## Setting the biaxial strain in the (001) plane to reach a chosen Fermi velocity in Nb2AlCu (Pmmm)

For Nb2AlCu (Pmmm), we search for the biaxial strain in the (001) plane that brings the Fermi velocity to 3.720 ×10⁵ m/s. A result within 0.010 ×10⁵ m/s counts as a match. The method is PBEsol, and the program is VASP. Only the following settings are possible for the runs: -1, 0, +1 and +2 %.

We begin with a run at 0 %. It gives 3.853 ×10⁵ m/s. The result is too high. One run is not enough to show the direction. So we also run at -1 %, which gives 3.931 ×10⁵ m/s. The last two runs give a linear estimate of about +1.7 %. The nearest available setting is +2 %. It gives 3.722 ×10⁵ m/s. So the target of 3.720 ×10⁵ m/s is met within the tolerance. It took three runs.